The biaxial strain in the (001) plane is varied until the in-plane stress of WMo (Cmme) equals 6.726 GPa to within 0.800 GPa. Each run is a calculation with r2SCAN in the unnamed plane-wave code. The set of admissible settings is restricted to -1.6, -0.8, +0.8 and +1.6 %.

At −0.8 %, the starting point, the calculation returns −4.037 GPa.
The present value is too low. As more stretching needs more tensile stress, the appropriate next setting is +1.6 %. The calculation at this setting gives 7.283 GPa.
As this lies within the tolerance, the search terminates here.